A crystal with the wanted minimum optical phonon frequency among crystals of space group I-4m2 that contain arsenic

Using VASP 6.6.1 with PBEsol, candidates among 10 crystals of space group I-4m2 that contain arsenic are calculated one by one until one has a minimum optical phonon frequency of 47.33 cm⁻¹, within 0.90 cm⁻¹.

Each candidate already has a calculated bulk modulus. These are:

| candidate | bulk modulus (GPa) |
|---|---|
| Al2InAs3 | 66.46 |
| Ga2InAsP2 | 72.65 |
| Al2Ga2B3As7 | 91.68 |
| Al2GaBiAs2 | 59.23 |
| Al4GaSb2As3 | 63.58 |
| Al2InAs2P | 71.56 |
| Al5SbAs4 | 67.83 |
| Al2GaAsP2 | 80.89 |
| AlIn2As2N | 79.05 |
| GaIn2Sb2As | 49.31 |

Among crystals of space group I-4m2 that contain arsenic, a higher bulk modulus mostly goes with a higher minimum optical phonon frequency, according to earlier results. The choice follows this.

Run 1 is Ga2InAsP2. Result: 70.04 cm⁻¹.

The result is above target. Next comes GaIn2Sb2As, whose bulk modulus is lower at 49.31 GPa, and it gives 43.97 cm⁻¹.

The result lies below the target. The next candidate therefore has a higher bulk modulus: Al2GaBiAs2, at 59.23 GPa, which gives 47.14 cm⁻¹.

It meets the target of 47.33 cm⁻¹. This is the crystal sought.